## Finding the share of As replaced by Sb that gives As2O3 (P2_1/c) a chosen band gap

This search looks for the share of As replaced by Sb that gives As2O3 (P2_1/c) a band gap of 3.75 eV. The tolerance is 0.06 eV. Each run uses PBE+D3 in VASP. The geometries were not relaxed in these runs. They had been relaxed with PBE+D3(BJ) before. The search is limited to 0, 37.5, 50, 75 and 100 %. Runs cannot be made at any other setting.

At 100 %, the first calculation gives 2.53 eV. No setting lies past the one used first. That first value was too low. The search can therefore move in one direction only. It moves to 75 %, which gives 2.91 eV. A linear estimate from the last two runs points to about 20 %. The closest setting that can be used is 37.5 %. The result there is 3.23 eV. Right direction, too small a step. The search continues at 0 %. It gives 3.72 eV. That is close enough to 3.75 eV. No further runs are needed.